The question was at which share of Sc replaced by Ti the Debye temperature of ScRu (CsCl type) reached 479.5 K, within 7.0 K. I answered it with calculations using PBEsol in VASP. I was limited to runs at 0, 25, 50, 75 and 100 %, so no intermediate settings were tried.

The starting point was 100 %, and the run there gave 500.0 K. The result from the first run, made at an end setting, was too high. Because no setting existed past that end, the search could only continue in one direction, and 50 % gave 448.4 K. From a linear estimate based on the last two runs, the target lay at about 80 %. I used 75 %, the nearest setting available, and got 479.8 K. Since that was close enough to 479.5 K, no further runs were needed.